Search among crystals that contain gallium for a target estimated Vickers hardness

This search runs through 12 crystals that contain gallium one at a time, calculating the estimated Vickers hardness with MACE-MPA-0 in MACE 0.3.16, until one gives 4.84 GPa within 0.20 GPa.

Previous calculations provide the following volume per atom for the candidates.

```
candidate          volume per atom (Å³)
Al2Ga2InAs4P (Cm)                  24.0
AlGaIn2Sb4 (R3m)                   32.9
AlGa2In2As5 (Cm)                   25.9
Ga4AsP3 (P-43m)                    21.5
Al2Ga4PN5 (P3m1)                   12.7
Ga2In5N7 (R3m)                     14.9
GaInP2 (P-4m2)                     23.7
Al2Ga3InP6 (P3m1)                  21.8
Al2Ga5As5P2 (R3m)                  22.8
Ga5SbAs4 (R3m)                     24.8
GaIn3Sb4 (Amm2)                    34.5
Ga4InP5 (I-4)                      22.0
```

Earlier results for crystals that contain gallium show that those with a larger volume per atom mostly have a lower estimated Vickers hardness. This guides the choice of candidates. For Al2Ga4PN5, the first candidate, the estimated Vickers hardness is 10.63 GPa. Since the value is above the target, the search moves to a larger volume per atom. AlGa2In2As5, at 25.9 Å³, yields 3.88 GPa. Fitting a straight line to the last two points places the target near a volume per atom of 24.0 Å³. Al2Ga2InAs4P, with 24.0 Å³, is nearest among those left and yields 4.89 GPa. The target is met by Al2Ga2InAs4P, at 4.89 GPa, after three runs.